The pressure is varied until the density of Si3Ge5 (P3m1) comes to 4.21 g/cm³, within 0.01 g/cm³. The runs use MACE-MPA-0 in MACE 0.3.16. The available settings are 0, 0.5, 1, 1.5 and 2 GPa, and no others can be run.

The first run, at 0 GPa, gives 4.18 g/cm³. So far the result is too low. It is known that pressure raises the density. This points to 0.5 GPa as the next setting, which gives 4.21 g/cm³. This is within the tolerance, and the search ends after two runs.